## A target bulk modulus among crystals that contain germanium

The question is which of 8 crystals that contain germanium has a bulk modulus of 59.9 GPa, within 4.0 GPa. The bulk modulus is calculated one candidate at a time with PET-OMat-S in UPET.

For each candidate, the formation energy is already available from earlier calculations. These values are collected in the following table.

| candidate | structure | formation energy (eV/atom) |
|---|---|---|
| Si2Ge3Sn | Imm2 | 0.05 |
| AlCo2Ge2 | P-3m1 | −0.30 |
| Ni3Pd3Si2Ge | P-6 | −0.57 |
| Pd2Ir2SiGe | P3m1 | −0.33 |
| Ge15Pb | P3m1 | 0.06 |
| Zn2Fe3RuGe2 | I4mm | 0.04 |
| Pt3IrGe4 | Pm | −0.44 |
| Y2AgGe2 | P4/mbm | −0.73 |

For crystals that contain germanium, earlier results link the formation energy and the bulk modulus. Where the formation energy is higher, the bulk modulus is mostly lower. This guides the selection.

The calculation for AlCo2Ge2 comes first. It yields 140.8 GPa. The value is above the target. The next candidate needs a higher formation energy. Ge15Pb has 0.06 eV/atom and gives 50.2 GPa. The target is estimated at a formation energy of about 0.02 eV/atom by a straight line through the last two points, and Zn2Fe3RuGe2, with 0.04 eV/atom, is the closest remaining choice. It gives 127.5 GPa. The target is lower than this result. A candidate with a higher formation energy is therefore chosen. Si2Ge3Sn, at 0.05 eV/atom, gives 60.4 GPa. This crystal meets the requirement. The search ends after four runs.